The aim was to find, among 9 crystals that contain lithium, a crystal with a band gap of 3.09 eV within 0.10 eV. Calculations used r2SCAN in VASP 6.6.1, one candidate after another. Structural relaxation had been done with PBEsol before these calculations.

The known mean atomic mass of every candidate is listed below.

```
candidate  structure  mean atomic mass (u)
LiPd2Sn2      P4/nmm                  91.4
LiInMoO4          Cm                  40.2
LiMnPO4         Pnma                  22.4
LiAuSn2        P-3m1                 110.3
Li3Ag2        P4/mmm                  47.3
LiCdPO4         Pnma                  30.6
LiTiWO5         Amm2                  39.8
LiNbO3          P4mm                  29.6
Li2IrO3         C2/m                  42.3
```

For crystals that contain lithium, earlier results show that the band gap is mostly smaller where the mean atomic mass is higher. The search made use of this.

We began with LiAuSn2, which gives 0.00 eV. To raise the result, we chose Li3Ag2, whose mean atomic mass is lower (47.3 u). This gives 0.00 eV. The result falls short of the target. LiMnPO4, with its lower mean atomic mass of 22.4 u, gives 3.15 eV. Its value matches 3.09 eV within the tolerance, so this crystal is the one we looked for.